Suppose we need the surface energy of Li2AgSn2 (I4_1/amd) to be 1.090 J/m², to within 0.002 J/m². At which thickness of a film with (001) faces does that happen? Calculations with PBEsol in VASP can tell us. Before you choose, check which settings are available. The calculations exist only for 5, 9.9, 14.9 and 19.8 Å.

As a first run, we take 19.8 Å. This gives 1.102 J/m².

At this point the search has one direction open: the first run used an end setting and its value was too high. So 14.9 Å is next, and it gives 1.093 J/m².

That moved toward the target but fell short. The next run is at 9.9 Å, further along, and gives 1.089 J/m².

This result is close enough to the target of 1.090 J/m², and the search stops here after three runs.